**Finding the strain along [11-20] under uniaxial stress that gives MoP (WC type) the wanted Fermi velocity**

At what strain along [11-20] under uniaxial stress does the Fermi velocity of MoP (WC type) come to 6.174 ×10⁵ m/s, within 0.010 ×10⁵ m/s? This is settled by calculations with CP2K 2026.2 using PBE. Only the settings -0.8, 0, +0.8 and +1.6 % are accessible to the calculations, which restricts the comparison to these points.

At 0 %, the initial calculation yields 6.102 ×10⁵ m/s.

Being too low, the value calls for a second run to find the direction, and at +1.6 % this yields 5.904 ×10⁵ m/s.

Linear estimation from the two most recent results places the target near −0.58 %. The closest setting on offer is −0.8 %, where the result is 6.180 ×10⁵ m/s.

The result is therefore close enough to the target, and the search concluded after three runs.